MnHO2 (P2_1/c): adjusting pressure to reach a given band gap

The question is which pressure gives MnHO2 (P2_1/c) a band gap of 0.30 eV, allowing a deviation of 0.03 eV. I answer it with VASP, at the PBEsol level. For this question I am restricted to runs at 0, 4, 8 and 16 GPa.

A first calculation at 0 GPa yields 0.66 eV. I began at an extreme setting, and the value came out too high. That leaves the settings on a single side, and of these I take 8 GPa next. The result is 0.29 eV. With this value inside the tolerance, the search is complete after two runs.